# The band gap of crystals of space group Cc: a search for a target value

Among 11 crystals of space group Cc, which one has a band gap of 4.52 eV, within 0.20 eV? To answer this, we calculate the band gap with PBEsol in VASP 6.6.1, one candidate after another.

Each candidate's mean nearest-neighbour distance is available from earlier calculations. These values appear in the table that follows.

| candidate | mean nearest-neighbour distance (Å) |
|---|---|
| Ni3IrSi4 | 2.2988 |
| BaPI | 2.8509 |
| Cd4SiS6 | 2.3392 |
| LaYBe2O5 | 1.7732 |
| PNO | 1.5781 |
| Ag2GeTe3 | 2.6490 |
| Cu2GeTe3 | 2.5426 |
| AlGa2P3 | 2.3573 |
| AlGaInSb3 | 2.6771 |
| Be3Te2S | 2.2124 |
| Hf2N2O | 2.0437 |

We draw on earlier results for crystals of space group Cc. In these, a larger mean nearest-neighbour distance usually comes with a smaller band gap. The search is guided accordingly.

The first candidate is Ni3IrSi4. Its band gap comes out as 0.00 eV.

The result lies below the target. We therefore turn to a crystal with a smaller mean nearest-neighbour distance: PNO, at 1.5781 Å. Its value is 5.00 eV.

A straight line through the two latest results suggests a mean nearest-neighbour distance of about 1.6473 Å. Since LaYBe2O5 lies nearest, at 1.7732 Å, it is calculated next. The value is 4.45 eV.

The target is reached with LaYBe2O5, at 4.45 eV. In total, three runs were needed.